### Setting biaxial strain in the (001) plane so that CsSb2Se4 (P-1) has the wanted volume per atom

We look for the biaxial strain in the (001) plane that brings the volume per atom of CsSb2Se4 (P-1) to 30.52 Å³, within 0.05 Å³, calculating each setting with PBEsol in VASP 6.6.1. Only the settings 0, +1, +2 and +3 % are available, so the search is limited to these values.

We start at 0 % and get 29.92 Å³.

So far the result is too low. We know that stretching a crystal usually gives it more volume, so the next run uses +2 %. It gives 30.55 Å³.

That is within the tolerance, and the search ends after two runs.